Using r2SCAN+D3(BJ) in VASP, runs on AlCl3 (C2/m) are made at several values of number of layers until the band gap comes to 6.359 eV, within 0.020 eV. The accessible settings are limited to 1, 2, 3 and 4 layers, and the answer is therefore confined to these values.

A first calculation was made at 3 layers. It gave 6.016 eV. As the value is too low and the direction is not yet known, a second point was calculated at 4 layers. The result was 5.969 eV.

The change was in the wrong direction. A run at 1 layer, on the opposite side, gave 6.347 eV. The target is thus met within the tolerance, and the search concludes.